The question addressed here is at which biaxial strain in the (110) plane the band gap of Al2CdS4 (I-4) comes to 3.289 eV, allowing a deviation of 0.010 eV. Calculations with r2SCAN, run in VASP, are used to answer it. Runs can be carried out at -1.2, 0, +1.2 and +2.4 % and at no other settings.

At 0 %, the starting point, the calculation yields 3.385 eV. This is too high, and a single run does not show which way to move, so a second run is made at -1.2 %, which gives 3.392 eV.

The last change went the wrong way. A run on the other side, at +1.2 %, returns 3.286 eV. As this lies within the tolerance of the target, the search ended at this point.

The table below lists every run described above in the order in which it was carried out.

| strain (%) | band gap (eV) |
|---|---|
| 0 | 3.385 |
| -1.2 | 3.392 |
| 1.2 | 3.286 |